**The share of P replaced by Sb at which AlBPN (P3m1) reaches a given mean nearest-neighbour distance**

At what share of P replaced by Sb does the mean nearest-neighbour distance of AlBPN (P3m1) come to 1.77 Å, within 0.01 Å? This is answered by calculations with vdW-DF3-opt2, carried out in Quantum ESPRESSO. The data set contains runs for 0, 33.3, 66.7 and 100 %, and for no other settings.

The first run, at 33.3 %, gives 1.80 Å.

That is too high, but one result alone does not tell which way to move. So the next run is at 0 %, which gives 1.77 Å.

This meets the target of 1.77 Å within the tolerance. The search took two runs in total.